### In4BiSb3 (I4mm): reaching a target mean nearest-neighbour distance by varying the pressure

For In4BiSb3 (I4mm), the task is to find the pressure at which the mean nearest-neighbour distance comes to 2.995 Å, give or take 0.001 Å. The runs were done with HSE06 in the unnamed code. Keep in mind that we can only run the calculations at 0, 0.5, 1, 1.5 and 2 GPa, so the answer has to be one of those settings.

At 0 GPa, the starting point, the result is 3.002 Å. The current result is too high, and pressure usually brings the atoms closer together. Putting those two together, the next setting to try was 1 GPa. It gave 2.999 Å. The last two points, joined by a straight line, hit the target at about 2.33 GPa. The nearest setting to that is 2 GPa, which comes out at 2.992 Å. A straight line through the last two runs reaches the target at about 1.57 GPa. The nearest setting available is 1.5 GPa, which gives 2.995 Å. At 1.5 GPa the result is 2.995 Å, which is within range of 2.995 Å. So the search ends here, after four runs.